Among 10 point defects in crystals that contain nitrogen, I searched for a substitution energy of 3.08 eV within 0.20 eV, running PBEsol in the unnamed code for one candidate at a time. For reference, here is the change in volume per atom of every candidate, taken from earlier calculations:

```
candidate  crystal structure                      defect  change in volume (%)
PtN2                    Pa-3  Te-doped, cell of 24 atoms                 4.830
VWN2                    Imm2  Mn-doped, cell of 32 atoms                 0.219
Mg3WN4                Pmn2_1  Ta-doped, cell of 32 atoms                 0.605
GaInN2                    Cm  Si-doped, cell of 36 atoms                -0.476
KMgScN2                P-4m2  Sb-doped, cell of 40 atoms                 4.223
AlN              zinc blende   O-doped, cell of 54 atoms                -0.113
Mg2InSbN4             Pmn2_1  Ge-doped, cell of 32 atoms                -1.560
CuPN2                  I-42d  Ge-doped, cell of 32 atoms                 5.724
AcN                 wurtzite  Hf-doped, cell of 36 atoms                -2.788
ZrHfN                 Pmn2_1   C-doped, cell of 24 atoms                 0.828
```

In point defects in crystals that contain nitrogen, the change in volume per atom and substitution energy have mostly moved together in earlier results: a larger change in volume per atom, a higher substitution energy. That is used to pick the next candidate. The calculated substitution energy of O-doped AlN, the first candidate, is -0.94 eV. Too low. Moving to a larger change in volume per atom, I ran Ge-doped CuPN2 (change in volume per atom 5.724 %) and got 4.30 eV. Linear estimate from the last two points: change in volume per atom about 4.365 %. Nearest candidate left: Sb-doped KMgScN2 at 4.223 %. Result: 2.99 eV. This crystal meets the target within the tolerance. Total: three runs.